Al4Sb3As (Cmmm): the pressure that gives the wanted lattice parameter b

For Al4Sb3As (Cmmm), the pressure giving a lattice parameter b of 13.8010 Å (within 0.0200 Å) is determined by a series of r2SCAN runs in VASP. Calculations are available for 0, 2, 4 and 6 GPa only.

The search is started at 0 GPa, which gives 13.9166 Å. It is known that pressure usually shortens the lattice parameters. As the current value is too high, 4 GPa is run next and gives 13.6750 Å. A straight line through the last two runs reaches the target at about 1.9 GPa. The nearest available setting, 2 GPa, gives 13.7903 Å. With this, the tolerance is satisfied. In total, three runs were made.

The complete sequence of runs is given in the table below.

| pressure (GPa) | b (Å) |
|---|---|
| 0 | 13.9166 |
| 4 | 13.6750 |
| 2 | 13.7903 |